The aim is to find the biaxial strain in the (110) plane at which HfSi2SnO8 (I-4m2) has a density of 5.861 g/cm³, to within 0.007 g/cm³. The runs use PBE in GPAW 26.7.0. We can only run the calculations at 0, +1, +2 and +3 %.

The search opens with a run at 0 %, which gives 6.002 g/cm³. So far the result is too high. We know that stretching a crystal usually lowers its density, so the next run uses +1 %. It gives 5.953 g/cm³. From the last two runs, a linear estimate points to +2.9 %. Rounding to the nearest available setting, we run at +3 % and obtain 5.860 g/cm³. That is within the tolerance, and the search ends after three runs.

The runs described above are summarized below in the order they were performed.

| strain (%) | density (g/cm³) |
|---|---|
| 0 | 6.002 |
| 1 | 5.953 |
| 3 | 5.860 |